### HfSn3O8 (I-42m): minimum direct gap controlled by pressure

We sought the pressure at which the minimum direct gap of HfSn3O8 (I-42m) reaches 3.93 eV within 0.02 eV, using HSE06@PBE calculations in GPAW. Prior to these calculations, the geometries were relaxed with r2SCAN. Calculations are available only at the following settings: 0, 2.5, 5, 7.5 and 10 GPa.

The first run, at 5 GPa, gives 3.84 eV. This lies below the target. A second run at 2.5 GPa, needed to determine the direction of change, yields 3.74 eV. From a linear estimate based on the last two runs, the target should be reached near 7.3 GPa. The run at 7.5 GPa, the nearest available setting, gives 3.94 eV. The result is within the tolerance, so no further runs were required.